## Tuning the density of Bi4Te3S3 (Cm) by biaxial strain in the (100) plane

Goal: find the biaxial strain in the (100) plane at which the density of Bi4Te3S3 (Cm) reaches 7.36 g/cm³, within 0.01 g/cm³. Calculated with PBE+D3(BJ) in VASP. Settings are limited to 0, +0.8, +1.6 and +2.4 %. Other values cannot be run.

First run at 0 %: 7.46 g/cm³.

+0.8 % is next, because stretching a crystal usually lowers its density and the value so far is too high. It gives 7.41 g/cm³.

From a straight line through the last two results: about +1.60 %. Nearest setting, +1.6 %, gives 7.36 g/cm³.

This meets the target of 7.36 g/cm³. Done after three runs.